The density of NbW3Se8 (Pm) depends on the share of Se replaced by S. We look for the share of Se replaced by S at which it equals 6.77 g/cm³, within 0.08 g/cm³. All runs use rev-vdW-DF2 in VASP 6.6.1. The calculations are limited to the settings 0, 12.5, 62.5, 75 and 100 %.

The first run is at 75 %. It gives 7.20 g/cm³. The value exceeds the target. We do not yet know the direction of change, so a second run is made at 100 %. The result is 6.76 g/cm³. That is close enough to 6.77 g/cm³. No further run is needed. A finer estimate by interpolation puts exactly 6.77 g/cm³ at about 99.4 %.